## Setting the shortest interatomic distance of NiSi (Pnma) by varying the biaxial strain in the plane normal to [001]

Sought: the biaxial strain in the plane normal to [001] that brings the shortest interatomic distance of NiSi (Pnma) to 2.276 Å, within 0.001 Å. Each run uses PBE in the unnamed code. The choice is limited to -3.41, -1.74, -1.17, 0, +0.85, +1.07 and +4.33 %, since calculations are possible at these settings and at no others.

First, 0 %: the run gives 2.288 Å. It is known that stretching a crystal usually moves its atoms apart. Because the current value is too high, the next run used −3.41 % and obtained 2.266 Å. By a straight line through the last two runs, the target lies at about −1.86 %. Taking the nearest setting, −1.74 %, the result is 2.276 Å. Since the result is within the tolerance, the search ends.